Among 12 crystals of space group P-43m, we seek one with a formation energy of 0.51 eV/atom ± 0.05 eV/atom, computing candidates in turn with PET-OMat-S using UPET. Earlier calculations give the mean nearest-neighbour distance of each candidate:

| candidate | mean nearest-neighbour distance (Å) |
|---|---|
| Al4SbAs3 | 2.5233 |
| Ga4SbAs3 | 2.5311 |
| HfSn3C4 | 2.1913 |
| Cu4SnN4 | 2.0455 |
| Co4N | 1.7656 |
| In4PN3 | 2.2621 |
| In4SbAs3 | 2.7168 |
| GaIn3P4 | 2.4766 |
| Si3C5 | 1.7431 |
| TaCu3S4 | 2.3378 |
| NaAg3I4 | 2.9027 |
| Mn4Al4Co3NiSi4 | 2.4242 |

Earlier results for crystals of space group P-43m show that a larger mean nearest-neighbour distance mostly goes with a lower formation energy, which guides the choice. In4SbAs3 is tried first, with a formation energy of −0.19 eV/atom. This is too low, so a crystal with a smaller mean nearest-neighbour distance follows: HfSn3C4 (2.1913 Å), giving 0.54 eV/atom. The search stops here: this is the crystal sought.